Finding a crystal with a set elastic constant C11 among crystals of two elements

Which of 12 crystals of two elements has an elastic constant C11 of 127 GPa, within 10 GPa? To answer this, the elastic constant C11 was calculated one candidate at a time using PBEsol in GPAW 26.7.0.

The mean nearest-neighbour distance of each candidate is already known from earlier calculations and is listed in the table below.

| candidate | mean nearest-neighbour distance (Å) |
|---|---|
| TaGe (zinc blende) | 2.5072 |
| WC (WC type) | 2.1907 |
| CuIr2 (I4/mcm) | 2.3912 |
| Si7Ge (I-42m) | 2.3602 |
| MgIn3 (Cu3Au type) | 3.2199 |
| YGa2 (P6/mmm) | 2.6619 |
| VH2 (fluorite) | 1.8084 |
| CsCl (CsCl type) | 3.5194 |
| MgZr3 (Cu3Au type) | 3.1205 |
| Ga2Pt (antifluorite) | 2.5667 |
| LaSn3 (Cu3Au type) | 3.3467 |
| CaF2 (fluorite) | 2.3492 |

Earlier results for crystals of two elements show that those with a larger mean nearest-neighbour distance mostly have a lower elastic constant C11, and this trend was used to guide the choice of candidates.

I started with CsCl, and its elastic constant C11 comes out as 38 GPa. The result is too low, which points to a smaller mean nearest-neighbour distance. The next candidate is therefore MgIn3, with a mean nearest-neighbour distance of 3.2199 Å, and it gives 57 GPa. A linear estimate from the last two results places the target near a mean nearest-neighbour distance of 2.1165 Å. Among the candidates left, WC is closest at 2.1907 Å, and its result is 741 GPa. Drawing a straight line through the last two results, the target would be reached at a mean nearest-neighbour distance of about 3.1146 Å, so the nearest remaining candidate, MgZr3 (3.1205 Å), was calculated next and gives 128 GPa. This meets the target of 127 GPa within the tolerance, so the search ends with this crystal after four runs.